# The pressure at which Nb2AsC (P6_3/mmc) reaches a target volume per atom

Runs with PBEsol in the unnamed code are used to determine the pressure at which Nb2AsC (P6_3/mmc) has a volume per atom of 13.98 Å³, within 0.01 Å³. Runs can be carried out at 0, 0.3, 0.7, 1.5, 3, 5 and 7.5 GPa, and nowhere in between.

The initial calculation, at 0 GPa, returns 14.03 Å³. At this stage the result is too high. It is known that pressure lowers the volume per atom, so the search moved to 0.7 GPa, which gave 13.98 Å³. This lies within the tolerance, so the search ends here.